## On the biaxial strain in its plane at which Bi2Te2Se (single layer) attains a set band gap

Sought: the biaxial strain in its plane at which the band gap of Bi2Te2Se (single layer) reaches 0.76 eV, within 0.01 eV. This is answered by calculations with LDA in VASP 6.6.1. The available settings are limited to -0.75, 0, +0.75 and +1.5 %.

A first run at −0.75 % gives 0.83 eV. An extreme setting was used first and produced a result above the target. Only one side of the range is left to search. +0.75 % gave 0.76 eV. The target is reached within the tolerance, and the search is stopped.